The task is to find, among 11 crystals of space group P-6m2, one with a density of states near the Fermi level of 1.3 states/eV per atom, give or take 0.1 states/eV per atom. Each candidate is calculated in turn with WC in Quantum ESPRESSO. Before these calculations, the structures had already been relaxed with PBE.

The mean atomic mass of each candidate is known in advance, as the table shows:

| candidate | mean atomic mass (u) |
|---|---|
| MnCo3 | 58 |
| TaNbN2 | 75 |
| AlCo3 | 51 |
| K2NCl | 32 |
| Na2NCl | 24 |
| Ti6CoCu | 51 |
| Na6GeTe | 42 |
| Cr4AlGaC2 | 41 |
| CoCuAg2 | 85 |
| V6CoCu | 54 |
| Li2NCl | 16 |

In earlier results for crystals of space group P-6m2, those with a higher mean atomic mass mostly had a higher density of states near the Fermi level. This rule shapes which candidate comes next.

We start with Cr4AlGaC2. The calculation gives 0.8 states/eV per atom. That is too low, so the next candidate should have a higher mean atomic mass. The choice is MnCo3, whose mean atomic mass is 58 u. It gives 1.3 states/eV per atom. That result is close enough to the target of 1.3 states/eV per atom. The search ends with this crystal.